# The Young's modulus of crystals of space group Pbam and the choice of a candidate

One at a time, candidates from 11 crystals of space group Pbam are calculated with MACE-MPA-0 in MACE until one shows a Young's modulus of 49.3 GPa, within 4.0 GPa. For each candidate the volume per atom is already known from earlier work of this kind and appears in the table that follows.

| candidate | volume per atom (Å³) |
|---|---|
| Ba2SnO4 | 17.69 |
| Zn2SnO4 | 12.10 |
| Zn2SiO4 | 9.53 |
| Cd2SnO4 | 13.20 |
| Al2Ga2Bi2S9 | 23.61 |
| Nb2O5 | 17.72 |
| Ca2GeO4 | 12.27 |
| Ca2SnO4 | 13.50 |
| Ca2PbO4 | 14.31 |
| Nb2Se5 | 29.76 |
| HfCd2O4 | 13.60 |

Previous results for crystals of space group Pbam show volume per atom and Young's modulus mostly moving in opposite directions, those with a larger volume per atom having a lower Young's modulus. This guides the selection.

The first candidate is Ca2GeO4, whose Young's modulus comes out as 172.8 GPa. The value exceeds the target, so the search moves to a larger volume per atom, taking Al2Ga2Bi2S9 (23.61 Å³). Its result is 52.9 GPa. It is thus the crystal that was looked for.